## The effective hole mass of crystals that contain arsenic and a search for a chosen value

In this part I wanted to find out which of 8 crystals that contain arsenic has an effective hole mass of 1.0 mₑ, within 0.1 mₑ. I calculated the effective hole mass for one candidate at a time with r2SCAN+rVV10 in VASP. All structures were taken from an earlier relaxation with PBE+D3(BJ).

From earlier calculations, I already knew the band gap of each candidate. These values are listed here:

```
candidate       structure  band gap (eV)
Al2BAsN4               Cm           0.93
BiSb2AsTe3Se3          Pm           0.37
AlB7As8              Imm2           0.64
As4Te3S3              R3m           0.35
ScAsTeSe2             R3m           0.71
SrPbAsBr             Pmm2           0.42
Bi3Sb4AsTe6Se6         Pm           0.31
TaGaAs2Br2             Pm           0.49
```

My choice was guided by a trend in earlier results for crystals that contain arsenic: those with a larger band gap mostly also have a larger effective hole mass. I began the search with ScAsTeSe2 and obtained 0.4 mₑ. Since the result was below the target, I moved to a larger band gap and tried Al2BAsN4 (0.93 eV), which gave 1.0 mₑ. I took this crystal as the answer, having made two runs.